# The biaxial strain in the (001) plane at which PbZrO3 (Amm2) reaches a desired volume per atom

At which biaxial strain in the (001) plane does the volume per atom of PbZrO3 (Amm2) reach 14.61 Å³, within 0.02 Å³? Calculations with PBEsol in VASP answer this. We can compute the crystal only at -1.6, -0.8, 0, +0.8 and +1.6 %.

The search opens at 0 % with a result of 14.48 Å³. So far the result is too low, and physics points the way: stretching a crystal usually gives it more volume. The search therefore tries +1.6 % and obtains 14.72 Å³.

Fitting a straight line to the last two runs, we expect the target at about +0.87 %. The run at +0.8 %, the nearest setting, returns 14.60 Å³. At +0.8 %, the result of 14.60 Å³ lies within the tolerance, and the search ends after three runs.